At what biaxial strain in the (0001) plane does the band gap of CaH2O2 (P-3m1) reach 4.042 eV, within 0.020 eV? We answer this with LDA calculations in Quantum ESPRESSO. The geometry of each crystal was relaxed earlier, using PBE+D3(BJ). Only a fixed set of settings can be run: 0, +1.5, +3 and +4.5 %.

The first try is at +1.5 %, and it gives 3.931 eV. Too low. We do not yet know which way the setting should move. A second run at 0 % gives 4.052 eV. The search ends here, after two runs, since this result meets the target within the tolerance.